## Effect of share of P replaced by As on the mean nearest-neighbour distance of Y3ZnTlP4 (P-43m)

At which share of P replaced by As does the mean nearest-neighbour distance of Y3ZnTlP4 (P-43m) equal 2.671 Å, within 0.003 Å? The question is answered by PBE calculations in VASP. The setting can take only the values 0, 25, 50, 75 and 100 %, and no others are available for calculation.

A first calculation at 75 % gives a value of 2.679 Å. With the value too high and the trend unknown, the next run is placed at 50 %, giving 2.665 Å. The search ended without a matching setting. The results for 50 % and 75 %, adjacent among the available settings, bracket the target of 2.671 Å, yet both lie outside the tolerance. The nearest result, 2.665 Å, belongs to 50 %, and a straight line between the two results reaches the target at approximately 61 %.